A screen of crystals of space group P-43m for a chosen elastic constant C12

Which of 11 crystals of space group P-43m has an elastic constant C12 of 51 GPa, within 2 GPa? We calculate the elastic constant C12 one candidate at a time with PET-OMAD-S in UPET 0.3.1. The table below lists the formation energy for each candidate, as known from earlier calculations.

| candidate | formation energy (eV/atom) |
|---|---|
| InB3P4 | 0.0179 |
| SiSn3C4 | 0.5651 |
| AlIn3Sb4 | −0.0805 |
| NaLiZn3Te4 | −0.5157 |
| Al4P3N | −0.6383 |
| K4TiSe4 | −1.1714 |
| Mg3ZnSe4 | −1.0672 |
| Mg4SnN4 | −0.3770 |
| Mg3Cu3Sb4 | −0.0031 |
| In7CuAu4 | −0.1585 |
| GaAl3As4 | −0.3979 |

Guiding the search is a trend seen earlier in crystals of space group P-43m, whose members with a higher formation energy mostly show a higher elastic constant C12.

Starting from K4TiSe4, the calculated elastic constant C12 is 8 GPa.

The value lies below the target. Next is Mg4SnN4, whose formation energy of −0.3770 eV/atom is higher, and it gives 61 GPa.

The linear estimate from the last two results is a formation energy of about −0.5269 eV/atom. NaLiZn3Te4, with −0.5157 eV/atom, is nearest among those left and gives 29 GPa.

A linear estimate based on the last two results gives a formation energy of about −0.4203 eV/atom. Of the remaining crystals, GaAl3As4 is closest at −0.3979 eV/atom, and its result is 50 GPa.

With this result, the crystal that was looked for is found after four runs.